**Selecting a crystal from films with (11-20) faces by its ionisation energy**

The task is to identify, among 14 films with (11-20) faces, a crystal whose ionisation energy equals 5.7 eV within 0.1 eV. Calculations are performed with PBE in CP2K 2026.2 for one candidate at a time. The geometries entering the calculations had been obtained earlier by relaxation with PBEsol.

The starting point is the band gap of the candidates, taken from earlier calculations and given in the following table.

\begin{tabular}{lrrr}
\hline
candidate & crystal structure & film & band gap (eV) \\
\hline
Al2SbAs(11-20) & P3m1 & 6.3 Å & 0.5 \\
NbCuO3(11-20) & R-3c & 10.3 Å & 0.9 \\
Mg4SiGe(11-20) & R-3m & 4.5 Å & 0.5 \\
Sc2TeSeO(11-20) & R3m & 5.5 Å & 1.4 \\
AlIn3N4(11-20) & P3m1 & 6.9 Å & 0.8 \\
Al4GaSb2P3(11-20) & R3m & 4.1 Å & 1.7 \\
In2AsP(11-20) & R3m & 6.3 Å & 0.5 \\
Zn5Se2S3(11-20) & R3m & 3.9 Å & 3.0 \\
Hf2AgN3(11-20) & R-3m & 9.8 Å & 1.8 \\
Zn3CdHgS5(11-20) & R3m & 7.8 Å & 1.8 \\
Pb3TeSeS(11-20) & P3m1 & 10.9 Å & 0.6 \\
Al2GaInP4(11-20) & R3m & 3.9 Å & 2.1 \\
Ge4SnTe4Se(11-20) & R3m & 6.3 Å & 0.4 \\
Al3Ga2As3P2(11-20) & R3m & 7.9 Å & 1.1 \\
\hline
\end{tabular}

Since earlier results for films with (11-20) faces show a higher ionisation energy mostly accompanying a larger band gap, this relation serves as a guide in the search.

As the first candidate we take Al2SbAs(11-20). Its ionisation energy comes out at 5.2 eV.

This is too low, so the next candidate should have a larger band gap. We choose Al3Ga2As3P2(11-20), whose band gap is 1.1 eV, and obtain 5.4 eV.

By a straight line through the last two results, the target lies near a band gap of 2.0 eV. Al2GaInP4(11-20) comes closest among the rest (2.1 eV) and gives 6.0 eV.

From the last two results on a straight line, the target lies at about 1.6 eV in band gap. The run on Al4GaSb2P3(11-20) (1.7 eV) gives 5.6 eV.

With this value inside the tolerance, the crystal sought has been found, and the search ends after four runs.